### Reaching a set mean nearest-neighbour distance in SiC (P6_3mc) by changing the biaxial strain in the (0001) plane

For SiC (P6_3mc), which biaxial strain in the (0001) plane brings the mean nearest-neighbour distance to 1.8889 Å, within 0.0006 Å? We calculate it with Tersoff, using LAMMPS. Only -1, -0.5, 0, +0.5 and +1 % are possible settings for a run here.

The first run, at -1 %, gives 1.8741 Å.

So far the result is too low. The physics helps here: stretching a crystal usually moves its atoms apart. Following that, we run 0 % and obtain 1.8876 Å.

That step went the right way but not far enough, so we go on to +0.5 %. It gives 1.8892 Å.

That lands within the tolerance around the target 1.8889 Å, and we stop.

For exactly 1.8889 Å, interpolation gives a setting of about +0.406 %.

The following table puts the runs described above side by side, in the sequence they were made.

<table>
<tr><th>strain (%)</th><th>mean nearest-neighbour distance (Å)</th></tr>
<tr><td>-1</td><td>1.8741</td></tr>
<tr><td>0</td><td>1.8876</td></tr>
<tr><td>0.5</td><td>1.8892</td></tr>
</table>